The question considered is which biaxial strain in the (110) plane brings the volume per atom of GaBP2 (P-4m2) to 15.639 Å³, with a tolerance of 0.030 Å³. It is answered by LDA calculations in CP2K. Results exist for the settings -1.2, 0, +1.2 and +2.4 % only. Intermediate settings were not computed.

The run at 0 %, the first of the series, gives 15.195 Å³. As stretching a crystal usually gives it more volume, and the value obtained so far was too low, the search continued with +1.2 %. The result was 15.418 Å³.

From the last two points, a linear estimate puts the target at roughly +2.4 %. The nearest setting is +2.4 %, where the result is 15.636 Å³. The result is close enough to 15.639 Å³, so no further runs are needed. The search took three runs.